## Matching a target effective electron mass among crystals that contain silicon

Which of 12 crystals that contain silicon has an effective electron mass of 0.15 mₑ, within 0.01 mₑ? The effective electron mass is calculated for one candidate at a time with WC in SIESTA. The geometries come from an earlier relaxation with r2SCAN. The band gap of each candidate is known from earlier calculations. The table lists it.

| candidate | band gap (eV) |
|---|---|
| BaSr2Si6N2O12 (P-3) | 4.801 |
| Sr2Si (Pnma) | 0.325 |
| SiGeSnO6 (P1) | 2.976 |
| KGaSiO4 (P6_3) | 4.032 |
| Sr3Si6N2O12 (P-3) | 4.667 |
| NbRhSi (half-Heusler) | 0.418 |
| SiPbO3 (Amm2) | 1.308 |
| HfSiC2 (P3m1) | 0.986 |
| MgZn2CdSi2O8 (C2) | 2.607 |
| SiGeSn2O8 (Cmmm) | 1.309 |
| HfSiSn2O8 (Cmmm) | 2.030 |
| KScSiO4 (P6_3) | 4.453 |

Earlier results for crystals that contain silicon show that a larger band gap mostly goes with a larger effective electron mass. This guides the choice among the candidates. The search starts with Sr3Si6N2O12, whose effective electron mass is 0.46 mₑ. The value is too high. So the next pick is SiGeSn2O8, whose band gap is smaller, at 1.309 eV. It gives 0.23 mₑ. The result is above the target, so a crystal with a smaller band gap comes next. This is NbRhSi, with 0.418 eV. Its result is 0.17 mₑ. The result lies above the target. Next is Sr2Si, with a smaller band gap of 0.325 eV. It gives 0.15 mₑ. This crystal is the one sought. No further candidates need checking.